The ionisation energy is to be calculated, candidate by candidate, for 12 films that contain selenium until one matches 5.072 eV within 0.060 eV. All runs use PBEsol in VASP 6.6.1.

Previous calculations provide the following values of band gap for the candidates:

```json
[
  {"candidate": "Pt3SeS2(101)", "crystal structure": "–", "film": "9 Å, Se at the surface", "band gap (eV)": 0.153},
  {"candidate": "Be3CdSeS3(11-20)", "crystal structure": "R3m", "film": "5.4 Å", "band gap (eV)": 1.711},
  {"candidate": "TiSnSe4(110)", "crystal structure": "Imma", "film": "10.4 Å", "band gap (eV)": 0.455},
  {"candidate": "Cd4HgTe4Se(010)", "crystal structure": "Imm2", "film": "11.4 Å", "band gap (eV)": 0.805},
  {"candidate": "SnPb4Se5(11-20)", "crystal structure": "R-3m", "film": "8.6 Å", "band gap (eV)": 0.777},
  {"candidate": "Mg2ZnSe2S(100)", "crystal structure": "Cmc2_1", "film": "18.5 Å", "band gap (eV)": 2.500},
  {"candidate": "Ag4TeSe(010)", "crystal structure": "Pc", "film": "4.3 Å", "band gap (eV)": 1.393},
  {"candidate": "LaBiSe2O(100)", "crystal structure": "P4/nmm", "film": "4.1 Å", "band gap (eV)": 1.047},
  {"candidate": "ZnSe(110)", "crystal structure": "zinc blende", "film": "4.0 Å", "band gap (eV)": 2.429},
  {"candidate": "CdHgSeS(11-20)", "crystal structure": "P3m1", "film": "4.2 Å", "band gap (eV)": 1.812},
  {"candidate": "In2Se3(110)", "crystal structure": "Imm2", "film": "7.7 Å", "band gap (eV)": 1.443},
  {"candidate": "Pb4TeSe2S(110)", "crystal structure": "P4mm", "film": "9.2 Å", "band gap (eV)": 0.467}
]
```

Guided by earlier results for films that contain selenium, in which the ionisation energy is mostly higher where the band gap is larger, the search proceeds accordingly. First, Pb4TeSe2S(110) is calculated, yielding 4.387 eV. To raise the result, the search moves to a larger band gap with Ag4TeSe(010) (1.393 eV), which gives 5.049 eV. This is the crystal sought, and the search ends after two runs.